At which biaxial strain in the (001) plane does the density of YScNb2O8 (P2) reach 5.301 g/cm³, within 0.010 g/cm³? Calculations with PBEsol in VASP 6.6.1 answer this. The available runs use -1.5, -0.75, 0, +0.75 and +1.5 %, and nothing lies in between.

The first run, at 0 %, gives 5.356 g/cm³. The current result is too high. Since stretching a crystal usually lowers its density, the next run moves to +1.5 %, which gives 5.241 g/cm³. From a straight line through the last two points, the target lies at about +0.72 %. The nearest setting, +0.75 %, gives 5.299 g/cm³. That is close enough to the target of 5.301 g/cm³, and the search ends here.

The table below lists every run described above, in the order in which we make them.

| strain (%) | density (g/cm³) |
|---|---|
| 0 | 5.356 |
| 1.5 | 5.241 |
| 0.75 | 5.299 |